Target for this search: an electron affinity of 4.47 eV, within 0.04 eV, among 8 films with (11-20) faces that contain nitrogen. The candidates are calculated one by one with PBE+D3(BJ) in CP2K. Structural relaxation was carried out separately, with PBEsol, before the present calculations.

The candidates and their band gap, as obtained in earlier calculations, are as follows.

```
candidate	crystal structure	film	band gap (eV)
GaIn2N3(11-20)	P3m1	5.1 Å	0.598
In2AsN(11-20)	P3m1	7.7 Å	0.394
Al3P2N(11-20)	P3m1	5.4 Å	0.734
Al2PN(11-20)	R3m	6.9 Å	1.372
MgGeN2(11-20)	P3m1	8.0 Å	0.821
AlBN2(11-20)	P3m1	7.1 Å	2.434
GaAlN2(11-20)	P3m1	6.3 Å	2.331
In2PN(11-20)	P3m1	7.6 Å	0.688
```

The choice is guided by a trend seen in earlier results for films with (11-20) faces that contain nitrogen: where the band gap is larger, the electron affinity is mostly smaller. The first calculation, for MgGeN2(11-20), yielded 4.16 eV. As the value is too low, the search moved to a smaller band gap, choosing GaIn2N3(11-20) (0.598 eV). The calculation gave 4.49 eV. The result matches the target of 4.47 eV, so this is the crystal that was looked for. The search took two runs.